### Searching crystals of space group P-62m for a target elastic constant C13

There are 11 crystals of space group P-62m to choose from. We want an elastic constant C13 of 45 GPa, with a tolerance of 6 GPa. UPET computes one candidate at a time with PET-OMAD-S. Earlier calculations give the mean nearest-neighbour distance of each candidate. The table lists these values.

| candidate | mean nearest-neighbour distance (Å) |
|---|---|
| Ta6Si2B | 2.5367 |
| TaMoSi | 2.5467 |
| TaV5N6 | 2.0361 |
| TaNb5N6 | 2.1874 |
| Ta2WN3 | 2.0547 |
| TaNb3V2N6 | 2.1433 |
| Mg4PI5 | 2.6726 |
| BaF2 | 2.6471 |
| BaI2 | 3.5075 |
| CaLiAs | 2.8056 |
| Re3P2S3 | 2.3607 |

Among crystals of space group P-62m, a larger mean nearest-neighbour distance mostly goes with a lower elastic constant C13. Earlier results show this. We use it to pick the next candidate. The search begins with Ta2WN3. It gives 175 GPa. This is too high. So a crystal with a larger mean nearest-neighbour distance comes next. That is CaLiAs, with a mean nearest-neighbour distance of 2.8056 Å. It gives 26 GPa. The last two results define a straight line. It reaches the target at a mean nearest-neighbour distance of roughly 2.7098 Å. The nearest candidate left is Mg4PI5, at 2.6726 Å, which gives 12 GPa. This result of Mg4PI5 runs against the guide. So the mean nearest-neighbour distance is not the only thing that counts. We go on with the search. Since the last result is too low, tried Ta6Si2B (a smaller mean nearest-neighbour distance, 2.5367 Å) and got 140 GPa. A straight line through the last two results puts the target at a mean nearest-neighbour distance of about 2.6376 Å. Among those left, BaF2 comes nearest, at 2.6471 Å. It gives 42 GPa. The result meets 45 GPa. So this crystal is the answer.